At which pressure does the minimum direct gap of ScTaO4 (Cmc2_1) reach 3.985 eV, within 0.020 eV? To answer this, we ran PBE calculations in CP2K 2026.2. The available runs cover 0, 3, 6 and 12 GPa, and nothing in between or beyond.

A first calculation at 0 GPa comes out at 3.659 eV. At the end of the range, the first run gave a value that is too low. That leaves settings on one side only. Next is 3 GPa, which gives 3.808 eV. From the last two runs, a linear estimate gives roughly 6.6 GPa. The next run is at 6 GPa, the nearest available, and gives 3.986 eV. That counts as a match for the target, and the search ends here after three runs.